The aim is to find the biaxial strain in the (11-20) plane at which Co5Pd (P-6m2) has an in-plane stress of -7.05 GPa (tolerance 0.80 GPa). Calculations were run with PET-OMat-S in UPET 0.3.1. The available settings are limited to -2.4, -1.2, +1.2 and +2.4 %.

The search begins at +1.2 %, which yields 3.89 GPa. The current value is too high, and more stretching needs more tensile stress. The search therefore continued with -1.2 %, which produced -3.88 GPa.

From a linear estimate the target should lie at roughly -2.2 %. The run is made at -2.4 %, the closest available setting, and returns -7.57 GPa. This is within the tolerance of the target, so the search ends here.